At which strain along [010] under uniaxial stress does the effective electron mass of Se (C222_1) reach 0.795 mₑ, to within 0.004 mₑ? Calculations with HSE06+D3(BJ) in VASP 6.6.1 answer the question. All geometries had first been relaxed with rev-vdW-DF2, a different method from the one used here. The available runs cover -3, -2, -1 and 0 % and nothing in between.

At -1 %, the first calculation yields 0.728 mₑ.
The value is below the target. One point gives no direction, so we try -2 % next and get 0.759 mₑ.
A linear estimate from the last two results points to about -3.2 %. We run the nearest available setting, -3 %, and get 0.797 mₑ.
This lies close enough to the target to end the search.

The table below lists every run described above, in the order in which it was made.

\begin{tabular}{lr}
\hline
strain (\%) & electron mass (mₑ) \\
\hline
-1 & 0.728 \\
-2 & 0.759 \\
-3 & 0.797 \\
\hline
\end{tabular}